For AlGa2As2P (P3m1), we search for the biaxial strain in the (11-20) plane that brings the maximum zone-centre phonon frequency without LO shift to 413.7 cm⁻¹. A result within 0.8 cm⁻¹ counts as a match. The method is r2SCAN, and the program is the unnamed code. Only the following settings are possible for the runs: -1.5, -0.75, 0, +0.75 and +1.5 %.

We start at 0 %. The result is 415.5 cm⁻¹. The result is too high. One run is not enough to show the direction. So we also run at +0.75 %, which gives 411.6 cm⁻¹. Between 0 % and +0.75 % there is no other setting. The target of 413.7 cm⁻¹ lies between their results, but neither is within the tolerance. The closest is 0 %, with 415.5 cm⁻¹. A linear estimate gives about +0.35 %.